### Candidates among crystals that contain iron for a specified maximum atomic spin moment

Using PBE in VASP 6.6.1, I calculate the maximum atomic spin moment of one candidate at a time, looking among 8 crystals that contain iron for a value of 2.87 μB within 0.08 μB. The crystal structures were relaxed beforehand with PBEsol. Known densities of states at the Fermi level from earlier calculations, one per candidate:

```
candidate  structure  DOS at the Fermi level (states/eV per atom)
Mn2FeNi       P4/mmm                                          0.9
Mn2FeCo       P4/mmm                                          0.8
FeIr3Sn4          R3                                          0.6
Cs2FeCl4      I4/mmm                                          0.9
FePt3B4           Pm                                          0.4
FeNi3B4           Pm                                          0.4
FeCo2Ni3        C2/m                                          1.0
MnFe2Co       P4/mmm                                          1.0
```

Guide for the choice: in earlier results for crystals that contain iron, crystals with a higher density of states at the Fermi level have mostly had a larger maximum atomic spin moment.

1. My first run is for FeIr3Sn4. The maximum atomic spin moment is 1.69 μB.
2. The result is below the target. Next is Mn2FeNi, whose density of states at the Fermi level is higher at 0.9 states/eV per atom. It gives 2.85 μB.

It matches the target of 2.87 μB, and I stop after two runs.